Here we search for the biaxial strain in the (0001) plane that gives MoSe2 (P6_3/mmc) an in-plane stress of -1.531 GPa, within 0.300 GPa, using MACE-MPA-0+D3(BJ) in MACE. Only the settings -1.5, -0.75, +0.75 and +1.5 % are available for runs.

We start at -1.5 % and get -3.405 GPa. Because more stretching needs more tensile stress, a value that is too low points to +0.75 %. That run gives 1.450 GPa.

Draw a straight line through the last two results: it hits the target near -0.63 %. The nearest setting we can use is -0.75 %, and it gives -1.621 GPa. That is close enough to -1.531 GPa, so we stop.